This search covers 10 crystals with the Heusler structure and looks for a lattice parameter a of 6.747 Å within 0.040 Å, using optB88-vdW as implemented in CP2K for one candidate after another. Each candidate's mean atomic mass is known in advance and given below.

| candidate | mean atomic mass (u) |
|---|---|
| CaCdAu2 | 136.61 |
| Al2NiRu | 53.43 |
| Mg2AgAu | 88.36 |
| CaCdPt2 | 135.66 |
| Sc2AgAu | 98.69 |
| LiRh2As | 71.92 |
| NbAlRu2 | 80.51 |
| LuPd2Sn | 126.63 |
| Al2RhRu | 64.49 |
| YPt2Sn | 149.44 |

To pick candidates we lean on earlier results for crystals with the Heusler structure: those with a higher mean atomic mass mostly have a larger lattice parameter a.

First up is YPt2Sn, with a result of 6.868 Å.

The result is above the target. We move to a lower mean atomic mass and pick CaCdPt2 (135.66 u), which gives 6.757 Å.

This is within the tolerance, so the search ends with this crystal after two runs.